# A search among crystals of three elements for a prescribed band gap

For 13 crystals of three elements, the band gap is computed candidate by candidate with LAK in VASP 6.6.1 until one reaches 0.436 eV within 0.100 eV. Structural relaxation was performed with PBE before the property calculations.

For guidance, the already known mean atomic mass of the candidates is tabulated below.

```
candidate,structure,mean atomic mass (u)
FePtP,P-62m,94
ZrSnO4,I4_1/amd,46
CsClO3,R3m,43
Zr3Si3N8,R3,34
MnGeO4,Cmmm,32
HgPb3Se4,R-3m,142
Pd5SnBi,R3m,123
Mn2FeNi,P4/mmm,56
NbW2Mo,Pmmm,139
Cd4Se3S,Pm-3m,90
TaNb2P3,P-3m1,77
SiGeO4,P2_1/c,27
ZrWN2,R-3m,76
```

Previous results for crystals of three elements establish a tendency for the band gap to be smaller where the mean atomic mass is higher. The search makes use of this.

The first candidate, Zr3Si3N8, gives a band gap of 3.022 eV. This is above the target, so the next candidate has a higher mean atomic mass: Cd4Se3S, with a mean atomic mass of 90 u. It gives 0.353 eV. This crystal meets the criterion. The search ends after two runs.